The question is which biaxial strain in the (0001) plane gives CoPtO2 (R-3m) a mean nearest-neighbour distance of 1.914 Å, within 0.001 Å. Runs at several settings with r2SCAN in the unnamed code answer it. For reference, the available settings are -1.2, 0, +1.2 and +2.4 %, and no others.

The first run, at +1.2 %, gives 1.928 Å.
The value so far is too high. Since stretching a crystal usually moves its atoms apart, the next run moves to 0 %, which gives 1.921 Å.
A linear estimate based on the two most recent runs points to about −1.2 %. Running at the nearest setting, −1.2 %, gives 1.914 Å.
This falls within the tolerance, so the search is complete.